The aim is to find the strain along [010] under uniaxial stress for which Sc6AlInN8 (P2/m) has a volume per atom of 11.02 Å³, to within 0.01 Å³. Calculations with PET-OMAD-S, carried out in UPET, serve this purpose. Only the settings -1, -0.5, 0, +0.5 and +1 % are accessible to calculation.

The search begins at 0 %, where the result is 10.98 Å³. It is known that stretching a crystal usually gives it more volume. As the value at this stage is too low, the search proceeds to +1 %, which gives 11.05 Å³.

According to a linear estimate from the last two runs, the target lies at about +0.57 %. The calculation is carried out at +0.5 %, the nearest available setting, and produces 11.02 Å³. The value falls within the accepted tolerance, which brings the search to an end after three runs.